### Adjusting thickness of a film with (10-10) faces to reach a set ionisation energy for InP (wurtzite)

This report covers a search for the thickness of a film with (10-10) faces that gives InP (wurtzite) an ionisation energy of 5.48 eV within 0.01 eV, based on PBE calculations in CP2K 2026.2. Runs can only be made at the following settings: 3.6, 7.2, 10.8 and 14.4 Å.

Starting at 14.4 Å, the result is 5.29 eV. Setting 7.2 Å was chosen next. The first run, at the end of the available range, had given a value below the target, which leaves only settings on one side. The run with 7.2 Å gives 5.35 eV. Correct direction, insufficient step. Continuing to 3.6 Å gives 5.48 eV. This is within tolerance of the target, and the search ends.

The following table records each of the runs above in the sequence in which they were made.

| thickness (Å) | ionisation energy (eV) |
|---|---|
| 14.4 | 5.29 |
| 7.2 | 5.35 |
| 3.6 | 5.48 |